## Target mean nearest-neighbour distance of Al6Sb3As2P (P3m1) and the corresponding biaxial strain in the (0001) plane

The question is at which biaxial strain in the (0001) plane the mean nearest-neighbour distance of Al6Sb3As2P (P3m1) comes to 2.5032 Å, within 0.0008 Å. It was answered by calculations with LDA using SIESTA. Runs are restricted to the settings 0, +0.75, +1.5 and +2.25 %.

The search was begun at +1.5 %, where 2.5085 Å was obtained.

The result up to this point was too high. This, together with the fact that stretching a crystal usually moves its atoms apart, led to 0 % being calculated next, and 2.4974 Å was obtained.

By a linear estimate, the target is reached at about +0.78 %. The run at the nearest setting, +0.75 %, yielded 2.5029 Å.

The value agrees with the target of 2.5032 Å within the tolerance, and the search was therefore stopped after three runs.